Picking one of the crystals of three elements by its density

Here is our question. Which of 11 crystals of three elements has a density of 9.00 g/cm³, within 0.20 g/cm³? We calculate the density for one candidate at a time, using LDA in the unnamed code.

Here are the candidates with their mean atomic mass. These values are known in advance.

| candidate | structure | mean atomic mass (u) |
|---|---|---|
| SiPbO3 | cubic perovskite | 56.66 |
| MnNiSn | P6_3/mmc | 77.45 |
| Ti3NbO8 | Cmmm | 30.37 |
| NbSi3O8 | Cmmm | 25.43 |
| BaNbO3 | cubic perovskite | 55.65 |
| Hf3NbO8 | Cmmm | 63.03 |
| BaPbO3 | R3m | 78.51 |
| MnNiGe | P6_3/mmc | 62.09 |
| BaRuO3 | cubic perovskite | 57.28 |
| NbGe3O8 | Cmmm | 36.57 |
| BaSiO3 | cubic perovskite | 42.68 |

For crystals of three elements, a higher mean atomic mass mostly goes with a higher density. Earlier results show this. It helps us pick the next candidate. Let us begin with NbGe3O8. Its density is 6.57 g/cm³. The value lies below the target. The next candidate should have a higher mean atomic mass. MnNiGe has 62.09 u, and it gives 8.96 g/cm³. So this crystal matches the target of 9.00 g/cm³. We can stop the search now.